**ScInCdO4 (R3m): pressure required for a target lattice parameter a**

The task is to find the pressure that brings the lattice parameter a of ScInCdO4 (R3m) to 3.4317 Å, within 0.0030 Å, with PBEsol calculations in the unnamed plane-wave code. Calculations are available only at 0, 2.5, 5, 7.5 and 10 GPa.

The initial run at 0 GPa yields 3.4482 Å.

It is known that pressure usually shortens the lattice parameters. As the current value is too high, the next run uses 5 GPa and gives 3.4133 Å.

Drawn through the last two runs, a straight line meets the target at about 2.4 GPa. The next run is at 2.5 GPa, the nearest setting, and gives 3.4301 Å.

The result meets the target of 3.4317 Å within the tolerance, so the search stops here.